At which biaxial strain in the (0001) plane does the band gap of AlGaCu2O4 (P-3m1) reach 2.269 eV, within 0.005 eV? Calculations with G0W0@PBE in VASP 6.6.1 answer this. All calculations start from crystal structures that PBE has already relaxed. Only the settings 0, +1, +2 and +3 % are available for calculation.

A first calculation at 0 % yields 2.366 eV.

No setting lies past the first one, and that first run gives a value that is too high. The search therefore turns to the remaining side and tries +1 %, which produces 2.360 eV.

The direction is right, the distance not yet. At +2 %, the value is 2.321 eV.

Fitting a straight line to the last two runs, we expect the target at about +3.3 %. The run at +3 %, the nearest setting, returns 2.272 eV.

This one is within the tolerance, and the search finishes.